For AlGaIn2Sb4 (Pmm2), the share of Sb replaced by As required to bring the density to 5.10 g/cm³, within 0.01 g/cm³, was established by a series of MACE-MPA-0 calculations with MACE. No runs are possible at settings other than 0, 25, 62.5, 87.5 and 100 %.

The search was started at 87.5 %, where 4.95 g/cm³ was found.
The value was too low. To establish the direction of the change, a further run was carried out at 100 %, which gave 4.89 g/cm³.
From a straight line through the two most recent points, the target is expected at about 56 %. The run at 62.5 %, the nearest available setting, yielded 5.02 g/cm³.
A straight line through the last two runs reaches the target at about 39 %. The nearest available setting, 25 %, gave 5.10 g/cm³.
The target of 5.10 g/cm³ is thus met within the tolerance, and the search was concluded after four runs.